The question was which of 9 crystals of space group P3m1 had a volume per atom of 28.51 Å³, within 1.00 Å³. The volume per atom was calculated for one candidate at a time with r2SCAN in GPAW. The search made use of the mean atomic mass, known for every candidate, as listed in the following table.

```
candidate,mean atomic mass (u)
TaNbCN,75
Al3In3Sb4P2,81
ZnBeCdTe3,95
SiGe5Sn2,79
HfSi2GeTe8,111
NbSi5C6,25
YGaSb2,101
Ge2C,52
WMoSi2C4,48
```

The choice was guided by earlier results for crystals of space group P3m1, in which a higher mean atomic mass mostly went with a larger volume per atom.

1. For the first candidate, WMoSi2C4, the calculation gave a volume per atom of 11.50 Å³.
2. To bring the value up, the search moved to a higher mean atomic mass: TaNbCN, with 75 u, gave 11.13 Å³.
3. For TaNbCN the result went the wrong way, which showed that the mean atomic mass alone did not determine the outcome. The search was nevertheless continued. As the result lay below the target, ZnBeCdTe3 was taken next for its higher mean atomic mass of 95 u, and it gave 28.53 Å³.

This crystal therefore matched the target of 28.51 Å³, and the search was complete after three runs.